At which strain along [100] under uniaxial stress does the band gap of Li4PbSe2I2 (P4/mmm) reach 0.80 eV, within 0.01 eV? Calculations with PBE in VASP are used to answer this. Calculations are available at 0, +1.2, +2.4 and +3.6 % and at no other settings.

Starting at +3.6 % gives a value of 0.68 eV. Too low a value from the first run, made at the end of the available range, leaves only one direction open. The next run therefore uses +2.4 % and gives 0.74 eV. Fitting a straight line to the last two runs gives an estimate of about +1.2 % for the target. With +1.2 % as the nearest available setting, the result is 0.80 eV. The target of 0.80 eV is thereby met within the tolerance, after three runs in all.